## Pressure as a handle on the Fermi velocity of MoB (Cmcm)

We look for the pressure that gives MoB (Cmcm) a Fermi velocity of 5.778 ×10⁵ m/s, within 0.010 ×10⁵ m/s, using revPBE calculations in FLEUR. The crystal structures were relaxed beforehand with r2SCAN, a different method from the one used for these values. You may choose from 0, 2.5, 5 and 10 GPa, and no other settings are possible.

We start at 0 GPa and obtain 5.725 ×10⁵ m/s.
Since the starting setting was an extreme one and its result came out too low, the search can only move in one direction. Trying 5 GPa gives 5.839 ×10⁵ m/s.
A straight line through the last two runs reaches the target at about 2.3 GPa. The nearest available setting is 2.5 GPa, which gives 5.783 ×10⁵ m/s.
That is close enough to 5.778 ×10⁵ m/s to lie within the tolerance, so the search stops after three runs.